Searching crystals that contain indium for a wanted volume per atom

I looked for a crystal among 12 crystals that contain indium with a volume per atom of 22.2 Å³ within 0.8 Å³, calculating one candidate at a time with PET-MAD-S 1.6 in UPET. For every candidate, the mean atomic mass is known in advance:

```
candidate         mean atomic mass (u)
AlGaIn2N4 (P3m1)                 47.80
Ga3InTe4 (I-42m)                104.30
In5Sb2P3 (Cm)                    91.05
Sc3InN4 (Pmm2)                   38.21
In4Sb3As (P-4m2)                112.44
InTl (R-3m)                     159.60
YAl2InN4 (Pmmm)                  39.21
InP (R-3m)                       72.90
LiY2Zn8In (Pmmm)                 68.55
Ga2InAsP2 (P3m1)                 65.19
Sc3Ga2InN6 (C2)                  39.43
InHgPt (P3m1)                   170.16
```

For crystals that contain indium, earlier results show a larger volume per atom mostly in those with a higher mean atomic mass. The search follows this.

1. I started with In4Sb3As. Its volume per atom comes out as 33.2 Å³.
2. Since the value is too high, the next choice is AlGaIn2N4, whose mean atomic mass is lower at 47.80 u. The result is 13.2 Å³.
3. A straight line through the last two results puts the target at a mean atomic mass of about 76.89 u. Of those left, InP comes nearest (72.90 u), and it gives 25.8 Å³.
4. The last two results give a linear estimate of about 65.73 u for the mean atomic mass. Among the remaining candidates, Ga2InAsP2 is nearest at 65.19 u. It gives 22.9 Å³.

This crystal is the one being sought, so the search ends after four runs.